### Setting the density of Ga5Sb3As2 (R3m) by variation of biaxial strain in the (0001) plane

The aim was to find the biaxial strain in the (0001) plane at which the density of Ga5Sb3As2 (R3m) reached 5.636 g/cm³, within 0.010 g/cm³. This was determined by calculations with SevenNet-l3i5+D3(BJ) in SevenNet 0.13.0. The calculations were restricted to -2, -1, 0, +1 and +2 %, and no other settings were available.

At 0 %, the initial calculation yielded 5.570 g/cm³. The current value was too low, and because stretching a crystal usually lowers its density, the search turned to the side this implied. At −2 % the result was 5.701 g/cm³. Drawing a straight line through the two most recent results gave an estimate of about −1.0 %. At −1 %, the nearest setting available, the value was 5.636 g/cm³. The value was within the tolerance, so the search concluded after three runs.